## Finding a target band gap among crystals that contain tin

Out of 14 crystals that contain tin, we want one whose band gap comes to 7.493 eV, with a tolerance of 0.200 eV. The band gap is computed with DD-RSH-CAM in VASP, one candidate after another. The geometries come from an earlier relaxation with HSE06. For every candidate, the mean atomic mass is known beforehand and listed here.

| candidate | structure | mean atomic mass (u) |
|---|---|---|
| SnO2 | P6_322 | 50.2 |
| Sr2SnO4 | I4/mmm | 51.1 |
| Mg2GeSnO6 | C2/m | 33.6 |
| SnSiO4 | P6_3 | 35.1 |
| Li8SiSnO8 | Amm2 | 18.4 |
| Mg2SiSnAs4 | I-4 | 61.9 |
| Li8SnPbO8 | Amm2 | 28.3 |
| Si3SnO8 | P3 | 27.6 |
| TiSnO4 | I-4m2 | 38.4 |
| Si5SnN8 | Pm | 26.5 |
| SnO2 | rutile | 50.2 |
| BaSnO3 | cubic perovskite | 60.8 |
| Ba2ZrSnO6 | Fm-3m | 58.1 |
| Li8ZrSnO8 | Amm2 | 21.9 |

We can use a trend from earlier results here. For crystals that contain tin, those with a higher mean atomic mass mostly have a smaller band gap. We start with Sr2SnO4, which gives 5.903 eV. To bring the result up, we choose TiSnO4, whose mean atomic mass of 38.4 u is lower. Its result is 5.279 eV. The result for TiSnO4 breaks the rule of thumb, a reminder that the mean atomic mass is not the only factor. The search continues. Since the result is too low, the next candidate should have a lower mean atomic mass. We take Li8ZrSnO8 (21.9 u) and get 6.921 eV. We are below the target. The next crystal, Li8SiSnO8, has a lower mean atomic mass (18.4 u) and gives 7.501 eV. Its value is close enough to 7.493 eV, which makes it the crystal we wanted. The search took four runs.